**Matching a target shear modulus among crystals that contain strontium**

The target was a shear modulus of 19.3 GPa, within 2.0 GPa, among 11 crystals that contain strontium. Each candidate was calculated separately with PBEsol in the unnamed code. Before the search, the formation energy of each candidate was known from earlier calculations. The values were these.

```
candidate   structure  formation energy (eV/atom)
SrPdP        P6_3/mmc                     -1.0367
SrNiO3         P6_3mc                     -1.7636
SrAl2Ge2O8        P-3                     -2.4901
SrCaCd4As4       C2/m                     -0.6041
Sr2HfTiO6        Amm2                     -3.3050
SrW2O6           C2/m                     -2.4329
Sr2MgSb2       Cmc2_1                     -0.9411
SrHf2PbO6        Imm2                     -2.9970
SrZrTiPbO6       Pmm2                     -2.8680
Sr2TiNbO6        I4/m                     -3.1172
Sr2MnInO5F       Pmmm                     -2.2996
```

The choice of candidates followed earlier results for crystals that contain strontium, in which a higher formation energy mostly came with a lower shear modulus.

First, Sr2TiNbO6 was calculated, giving 71.0 GPa. A result that high called for a higher formation energy. The next candidate, Sr2MgSb2, with a formation energy of -0.9411 eV/atom, gave 19.7 GPa. With this result, the crystal that had been sought was found after two runs.